We need the pressure that brings the effective hole mass of Nb2Pb4O9 (P-3m1) to 1.603 mₑ, within 0.007 mₑ. Runs are made with SCAN in VASP 6.6.1. Runs are possible at 0, 2, 4 and 8 GPa only.

Run 1 at 0 GPa gives 1.501 mₑ. The first run used a setting at the end of the range. Its result was too low. Only settings on one side remain. The next run uses 4 GPa. It gives 1.606 mₑ. This is within the tolerance. The search ends after two runs. For reference, interpolation puts exactly 1.603 mₑ at about 3.89 GPa.